Screening of crystals of three elements by mean nearest-neighbour distance

This section searches 12 crystals of three elements for a mean nearest-neighbour distance of 1.704 Å, with a tolerance of 0.030 Å. Each candidate is calculated in turn with LDA using CP2K 2026.2.

The mean atomic mass of each candidate is already known and is listed below.

| candidate | mean atomic mass (u) |
|---|---|
| Ga2TeSe (Cm) | 86.5 |
| Sc5AlN6 (P31m) | 28.0 |
| Ni3Cu3Sn2 (Pmm2) | 75.5 |
| Zn4TeSe3 (Pmm2) | 78.3 |
| Na2GeO3 (Cmc2_1) | 27.8 |
| Ge2Sb2Se5 (P-3m1) | 87.1 |
| GaCuO2 (P6_3/mmc) | 41.3 |
| Ga5Sb4As (R3m) | 91.1 |
| Al2CuAg (P4mm) | 56.3 |
| AlGa5Sb6 (Pm) | 92.2 |
| AlP2N3 (C2/m) | 21.8 |
| MgSnO3 (R-3) | 38.2 |

For crystals of three elements, earlier results indicate that the mean atomic mass and the mean nearest-neighbour distance mostly rise together: a higher mean atomic mass tends to accompany a larger mean nearest-neighbour distance. The choice of candidates follows this.

For MgSnO3, the first candidate, the calculation gives 2.017 Å.

The result lies above the target. The search therefore moves to AlP2N3, whose mean atomic mass is lower at 21.8 u, and obtains 1.700 Å.

This crystal fulfils the condition, which concludes the search.